**Choosing the pressure that gives ZnSnO3 (R32) a wanted minimum direct gap**

The task is to find the pressure that gives ZnSnO3 (R32) a minimum direct gap of 1.25 eV. The result may differ from the target by 0.01 eV. Each run uses PBEsol in the unnamed code. The available settings are limited to 0, 2.5, 5 and 7.5 GPa.

The search starts at 2.5 GPa. The result is 1.31 eV. This value is too high. One run does not show which way to go. A second run is therefore made at 7.5 GPa. It gives 1.43 eV. A straight line through the last two runs reaches the target at about 0.0 GPa. The nearest available setting is 0 GPa. It gives 1.25 eV. The result lies within the tolerance. The search took three runs in total.

The table below gives each run in turn. The sequence matches the order of the work.

<table>
<tr><th>pressure (GPa)</th><th>minimum direct gap (eV)</th></tr>
<tr><td>2.5</td><td>1.31</td></tr>
<tr><td>7.5</td><td>1.43</td></tr>
<tr><td>0</td><td>1.25</td></tr>
</table>